Search across crystals that contain zirconium for a given formation energy

Target: a formation energy of -1.10 eV/atom, within 0.04 eV/atom, among 16 crystals that contain zirconium. Candidates are calculated sequentially with PET-OMAD-S in UPET 0.3.1.

Values of volume per atom from earlier calculations are available for all candidates:

| candidate | volume per atom (Å³) |
|---|---|
| Zr2NbC2N (P-3m1) | 11.811 |
| Zr3Nb3C4 (P3m1) | 14.297 |
| ZrSi2N4 (spinel) | 10.051 |
| CaZrPN (R3m) | 16.377 |
| ZrPtGe (half-Heusler) | 19.223 |
| Zr2AlRh4Pb (R-3m) | 16.453 |
| Zr2HfTiSi3Ge (Pm) | 16.758 |
| ZrTi2VSi4 (Pmmm) | 14.586 |
| ZrHf2Si3N8 (P1) | 11.595 |
| CaZrBi2 (R-3m) | 28.921 |
| ZrTi2TaSi4 (Pmmm) | 15.353 |
| ZrMoTe8 (P422) | 28.975 |
| Zr2VN3 (P-3m1) | 10.643 |
| Zr3VC2N2 (R3m) | 11.312 |
| Zr2TiN3 (I4/mmm) | 11.056 |
| ZrTaV2Ge2 (P4mm) | 15.622 |

The search draws on a trend seen in earlier results for crystals that contain zirconium, where a larger volume per atom mostly comes with a higher formation energy.

1. First, ZrPtGe is calculated, giving -1.04 eV/atom.
2. Too high. The next choice is Zr2HfTiSi3Ge, whose volume per atom of 16.758 Å³ is smaller, and it yields -0.90 eV/atom.
3. The result for Zr2HfTiSi3Ge moved away from the target, contrary to the rule of thumb, so the volume per atom does not determine the outcome on its own. The search continues. As the value exceeds the target, a crystal with a smaller volume per atom is chosen next. This is Zr3Nb3C4, at 14.297 Å³, and the result is -0.59 eV/atom.
4. The rule of thumb fails for Zr3Nb3C4, whose result lies further from the target. The volume per atom alone does not decide the outcome, and the search carries on. Since the value is too high, ZrSi2N4 is tried next because of its smaller volume per atom of 10.051 Å³. Its result is -1.07 eV/atom.

With this result inside the tolerance, the crystal sought has been found.